## Matching a wanted minimum direct gap among crystals that contain gallium

This section looks for one among 10 crystals that contain gallium with a minimum direct gap of 1.493 eV, within 0.080 eV. Candidates are calculated one at a time with r2SCAN+D3(BJ) in GPAW.

The following table collects known values. It lists the volume per atom of each candidate, as found in earlier calculations.

\begin{tabular}{lr}
\hline
candidate & volume per atom (Å³) \\
\hline
GaSe (P-6m2) & 24.561 \\
GaN (NiAs type) & 9.591 \\
Al2Ga6TeSe7 (P3m1) & 25.303 \\
GaBP2 (P-4m2) & 15.650 \\
ZnGa2S4 (I-4) & 20.587 \\
Ga2HgS4 (I-4) & 22.583 \\
GaN (zinc blende) & 11.611 \\
Ga7InSe8 (P3m1) & 25.136 \\
GaIn5Se6 (Cm) & 28.515 \\
GaN (rock salt) & 9.361 \\
\hline
\end{tabular}

For crystals that contain gallium, a larger volume per atom mostly goes with a smaller minimum direct gap. The search uses this as a guide. The search begins with ZnGa2S4, which gives 2.974 eV. This lies above the target. A crystal with a larger volume per atom is tried next: GaIn5Se6, at 28.515 Å³. The result is 0.861 eV. On a straight line through the last two points, the target lies at a volume per atom of about 26.144 Å³. Al2Ga6TeSe7, with 25.303 Å³, is nearest among those left. Its result is 1.105 eV. This lies below the target. A crystal with a smaller volume per atom is tried next: Ga2HgS4, at 22.583 Å³. The result is 2.140 eV. A linear estimate from the last two results places the target near a volume per atom of 24.283 Å³. The closest remaining candidate is GaSe (24.561 Å³). It gives 1.452 eV. This crystal fits. Five runs were made in all.